Task: among 9 crystals of space group P3m1 that contain carbon, find one with a Debye temperature of 477 K (tolerance 20 K). Method: PET-MAD-S 1.6, in UPET, one candidate per run.

Mean nearest-neighbour distance of the candidates, from earlier calculations:

```
candidate   mean nearest-neighbour distance (Å)
HfNbW4C6                                  2.185
Ru2Mo2As3C                                2.401
TaV2CN2                                   2.106
Si7SnC8                                   1.897
TaWSiC                                    2.306
BaZn2TeC                                  2.405
Ta3NbC2                                   2.192
HfTiAsC                                   2.331
Si5SnC6                                   1.898
```

Among crystals of space group P3m1 that contain carbon, a larger mean nearest-neighbour distance has mostly gone with a lower Debye temperature in earlier results. The choice of candidate follows this trend.

First candidate: BaZn2TeC, with a Debye temperature of 251 K. Below the target, so the choice moves to a smaller mean nearest-neighbour distance. Ta3NbC2 (2.192 Å) gives 395 K. Estimate (straight line, last two results): mean nearest-neighbour distance of 2.071 Å. Remaining candidate closest to it: TaV2CN2, 2.106 Å. Result: 759 K. Linear estimate from the last two results: mean nearest-neighbour distance about 2.173 Å. Closest remaining candidate: HfNbW4C6, at 2.185 Å. Result: 473 K. This meets the target of 477 K, so the search ends with this crystal.